AgBr (rock salt): finding the pressure that gives a chosen minimum direct gap

The target is a minimum direct gap of 2.28 eV for AgBr (rock salt), to within 0.04 eV. Runs with PBE in the unnamed code at different values of the pressure are used to locate it. We were able to run the calculations at -2, -1, 0, 0.3, 0.7, 1.5, 3, 5, 7.5 and 10 GPa, and at no other settings.

At 0.7 GPa, the starting point, the result is 2.49 eV. The first value is too high. A run at 1.5 GPa is needed to establish the direction, and it gives 2.55 eV.

A straight line through the last two runs reaches the target at about −2.10 GPa. The nearest available setting is −2 GPa, which gives 2.26 eV. This lies within the tolerance, which completes the search.